## Adjustment of biaxial strain in the (010) plane to reach a specified mean nearest-neighbour distance for In5Ag4Au3 (Cm)

A target mean nearest-neighbour distance of 2.8435 Å for In5Ag4Au3 (Cm), within 0.0007 Å, is approached by varying the biaxial strain in the (010) plane, with each run computed using SevenNet-0 in SevenNet. No settings other than -2.25, -1.5, -0.75 and 0 % were available for the calculations.

An initial run at -2.25 % yields 2.8289 Å. Because stretching a crystal usually moves its atoms apart and the current value was too low, -1.5 % was chosen for the next run, giving 2.8336 Å. From a straight line through the two most recent results, the target is expected at about +0.08 %. At 0 %, the nearest available setting, 2.8437 Å is obtained. This result is within the tolerance, so the search was concluded.

Every run is reported in the table below in the order in which it was made.

```
strain (%)  mean nearest-neighbour distance (Å)
-2.25                                    2.8289
-1.5                                     2.8336
0                                        2.8437
```